Which of 10 crystals that contain iron has an elastic constant C11 of 271.1 GPa, within 9.0 GPa? The elastic constant C11 is calculated with PET-OMat-S in UPET, one candidate at a time. Known values of volume per atom from earlier calculations:

```json
[
  {"candidate": "AlFeAsN", "structure": "P3m1", "volume per atom (Å³)": 15.8},
  {"candidate": "Fe5GeB2", "structure": "I4/mcm", "volume per atom (Å³)": 10.1},
  {"candidate": "FePt3", "structure": "Cu3Au type", "volume per atom (Å³)": 14.9},
  {"candidate": "V7Fe6", "structure": "R-3m", "volume per atom (Å³)": 12.2},
  {"candidate": "Sc2AlFeO6", "structure": "R3", "volume per atom (Å³)": 10.7},
  {"candidate": "InFe3C", "structure": "Pm-3m", "volume per atom (Å³)": 11.4},
  {"candidate": "CaFe2PbO6", "structure": "P4/mmm", "volume per atom (Å³)": 11.7},
  {"candidate": "TlFe3S3", "structure": "P6_3/m", "volume per atom (Å³)": 19.2},
  {"candidate": "Fe5Ni4Pt", "structure": "P4/mmm", "volume per atom (Å³)": 11.8},
  {"candidate": "Fe4C", "structure": "Pm-3m", "volume per atom (Å³)": 10.6}
]
```

For crystals that contain iron, earlier results link a larger volume per atom to lower values of elastic constant C11 in most cases, which guides the choice of candidate.

For AlFeAsN, the first candidate, the elastic constant C11 is 87.8 GPa.

That is too low, so a crystal with a smaller volume per atom comes next: Sc2AlFeO6, with 10.7 Å³. It gives 325.9 GPa.

A straight line through the last two results puts the target at a volume per atom of about 11.9 Å³. Of the crystals left, Fe5Ni4Pt comes nearest (11.8 Å³), and it gives 277.2 GPa.

The search therefore ends here with the crystal sought.